## The biaxial strain in the (001) plane required for a chosen strain normal to the plane in BaCo2CN (Fmmm)

Our task is to locate the biaxial strain in the (001) plane that brings the strain normal to the plane of BaCo2CN (Fmmm) to 1.2 %, within 0.2 %, by means of PBEsol calculations in Quantum ESPRESSO. The search is restricted to the settings at which runs can be performed, namely -3, -1.5, +1.5 and +3 %.

At -3 %, the initial run gives 2.2 %. We know from physics that a crystal that is stretched in a plane usually gets thinner across it. With the present value too high, the appropriate next setting is +1.5 %, and the calculation there gives -1.1 %. A linear estimate from the last two results places the target near -1.6 %. We therefore run at -1.5 %, the nearest setting available, and obtain 1.1 %. This value is close enough to 1.2 %, and the search is complete after three runs.